At which strain along [0001] under uniaxial stress does the mean nearest-neighbour distance of Ga2In2AsP3 (R3m) reach 2.508 Å, within 0.001 Å? I answer this with GFN1-xTB calculations in tblite 0.8.0. In this workflow I am limited to the settings 0, +1, +2 and +3 %.

I start at +2 %, which gives 2.502 Å.

So far the result has been too low. Stretching a crystal usually moves its atoms apart, which is why I chose +3 % for the next run. The result was 2.508 Å.

This result is close enough to the target of 2.508 Å, and I end the search after two runs.